### Which of the crystals of space group R3m has the wanted effective electron mass

The task was to find a crystal with an effective electron mass of 0.22 mₑ, within 0.03 mₑ, among 16 crystals of space group R3m. Calculations used PBE in the unnamed plane-wave code, one crystal after another.

The table shows the minimum direct gap of the candidates, as found in earlier calculations.

| candidate | minimum direct gap (eV) |
|---|---|
| SrCaNCl | 2.1 |
| KNbO3 | 3.4 |
| HfSi7C8 | 1.1 |
| NbAu3Se3S | 1.0 |
| HfSi6C7 | 1.3 |
| Mg2Hg2SeS3 | 0.6 |
| YSc2InN4 | 1.6 |
| MgZnSe2 | 1.5 |
| Hg2Pb2SeS3 | 0.8 |
| SiGe | 0.7 |
| Sc2Zn2CdO6 | 1.3 |
| Ga3InP4 | 0.9 |
| Hf4SeS7 | 0.6 |
| Sn4SeS7 | 1.0 |
| ZnBe3Se3S | 2.6 |
| Al5AsP4 | 2.3 |

The choice followed earlier results for crystals of space group R3m. In these, the effective electron mass was mostly larger where the minimum direct gap was larger.

1. A first calculation on Al5AsP4 gave an effective electron mass of 0.33 mₑ.
2. The result was above the target. We chose YSc2InN4, whose minimum direct gap was smaller at 1.6 eV. It gave 0.42 mₑ.
3. This time the rule of thumb failed. YSc2InN4 was further from the target. So minimum direct gap was not all that counted, and we continued. With the value above the target, NbAu3Se3S is chosen for its smaller minimum direct gap of 1.0 eV. It yields 0.21 mₑ.

This was the one. It met the target of 0.22 mₑ, and the search ended after three runs.